# Adjusting the density of Hg3Te2Se (I-4m2) by pressure

The pressure is varied until the density of Hg3Te2Se (I-4m2) equals 8.67 g/cm³ to within 0.05 g/cm³. Each run is a calculation with PBEsol in Quantum ESPRESSO. Calculations are available only at the following settings: 0, 2, 4 and 6 GPa.

Starting at 4 GPa, the value obtained is 8.51 g/cm³. With the value too low, the relation that pressure raises the density determines the side on which to continue. The run at 6 GPa returns 8.76 g/cm³. For the neighbouring settings 4 GPa and 6 GPa, the calculated values enclose the target of 8.67 g/cm³. Neither is within the tolerance, so the search closes without a result. The closest value, 8.76 g/cm³, belongs to 6 GPa, and a linear estimate places the target near 5.3 GPa.